The aim here is to find the biaxial strain in the (001) plane at which the minimum direct gap of Si2CN4 (Aea2) reaches 3.957 eV, within 0.010 eV. Calculations with GFN1-xTB in tblite provide the answer. Runs are available at -1, 0, +1 and +2 % and at no other settings.

A first calculation at 0 % yields 4.051 eV. Since the value is too high and the direction is not yet known, a second run is made at −1 %. It yields 4.123 eV. A linear estimate from the last two runs points to roughly +1.3 %, so the next run uses the nearest available setting, +1 %, and yields 3.962 eV. The result sits close enough to the target to count as a hit, and the search finishes after three runs.